### Crystals of space group R3m and their effective electron masses: finding a match

The question is which of 10 crystals of space group R3m has an effective electron mass of 0.111 mₑ, within 0.010 mₑ. We calculate the effective electron mass with PBE in CP2K 2026.2, one candidate at a time. Just so it's clear, the relaxation of the structures was done earlier, with PBEsol. Earlier calculations give us the minimum direct gap for each candidate. They are collected here:

| candidate | minimum direct gap (eV) |
|---|---|
| BaAlInO4 | 2.208 |
| MgAlInO4 | 2.867 |
| BaSrHf2O6 | 3.698 |
| CaAlInO4 | 2.512 |
| Ca3AsPO8 | 4.295 |
| SrAlInO4 | 2.211 |
| Zn4Cd3Se3S4 | 0.772 |
| K3Li3AsP | 1.264 |
| ScAlIn2N4 | 1.663 |
| Zn5SeS4 | 1.631 |

We can lean on what is known for crystals of space group R3m. There, those with a larger minimum direct gap have mostly shown a larger effective electron mass, and this guides the choice.

Let's begin with ScAlIn2N4. Its effective electron mass is 0.377 mₑ. Too high. We go to a smaller minimum direct gap and take Zn4Cd3Se3S4, whose minimum direct gap is 0.772 eV. That gives 0.114 mₑ. Since the result is within the tolerance of the target value, this is the crystal we wanted.